### Search for the pressure that gives ZnO (wurtzite) the wanted lattice parameter a

The aim is to find the pressure at which ZnO (wurtzite) has a lattice parameter a of 3.2543 Å (within 0.0030 Å), using PBE calculations carried out with VASP 6.6.1. Only the settings 0, 2, 4, 6 and 8 GPa were accessible in the calculations.

A value of 3.2860 Å is obtained in the first run, at 0 GPa. Because pressure usually shortens the lattice parameters, a result that is too high points to 2 GPa as the next setting. That run gives 3.2699 Å.

Joining the last two runs by a straight line gives an estimate of about 3.9 GPa, and the closest setting that can be used, 4 GPa, gives 3.2548 Å. The result meets the target of 3.2543 Å within the tolerance, which ends the search.